At which biaxial strain in the (001) plane does the band gap of MgSn5O6 (P4mm) come to 0.87 eV, within 0.03 eV? Calculations with rev-vdW-DF2 in VASP 6.6.1 are used to answer this. The available settings are limited to -1.5, 0, +1.5 and +3 %.

The initial run is at 0 %. It gives 0.69 eV. A second run at +3 % is needed to establish the direction, since the first value is too low. It gives 1.03 eV.

The last two runs define a straight line that meets the target at about +1.6 %. Running at the nearest available setting, +1.5 %, gives 0.87 eV. With this result the target of 0.87 eV is met within the tolerance, after three runs in total.